Searching point defects in crystals that contain niobium for a wanted defect formation energy

Our task is to find, among 11 point defects in crystals that contain niobium, a crystal whose defect formation energy is 6.23 eV, within 0.30 eV. We use r2SCAN in VASP and calculate one candidate after another.

From earlier calculations we already know the outward shift of the neighbours of each candidate. Here they are:

```
candidate	crystal structure	defect	mean outward shift of neighbours (Å)
Nb7MoN8	Pmm2	Nb vacancy (site 5 of 5), cell of 31 atoms	0.0
NbFeO4	P2/c	Fe vacancy, cell of 23 atoms	0.2
TaNb2N3	P-6m2	Nb-on-Ta antisite, cell of 24 atoms	0.0
TaNbC2	P-6	Ta vacancy (site 2 of 3), cell of 35 atoms	0.4
Ti3NbAl2C2	P3m1	Nb-on-Ti antisite (site 3 of 3), cell of 32 atoms	0.0
TaNbO5	Immm	O vacancy (next to 2 Nb), cell of 27 atoms	0.3
TaNb5As6	P-6m2	As vacancy (site 3 of 3), cell of 35 atoms	0.0
ZrNbCN	R3m	C-on-N antisite, cell of 28 atoms	0.0
KNaNbSbO6	F-43m	Na vacancy, cell of 39 atoms	0.1
TiTaNbC3	I4mm	Ti-on-Nb antisite, cell of 30 atoms	0.0
NbRuO4	Cmmm	Ru vacancy, cell of 23 atoms	0.2
```

Earlier results tell us something useful about point defects in crystals that contain niobium: when the outward shift of the neighbours is larger, the defect formation energy is mostly higher as well. This guides which candidate we pick. First we calculate the Ru vacancy in NbRuO4 and get a defect formation energy of 1.58 eV. The value is below the target. We move to a larger outward shift of the neighbours and pick the Ta vacancy in TaNbC2, with 0.4 Å, which gives 6.60 eV. We are above the target, which points to a smaller outward shift of the neighbours. The next candidate is the O vacancy in TaNbO5, with an outward shift of the neighbours of 0.3 Å, and it gives 6.20 eV. So this is the crystal we were looking for, and the search stops here after three runs.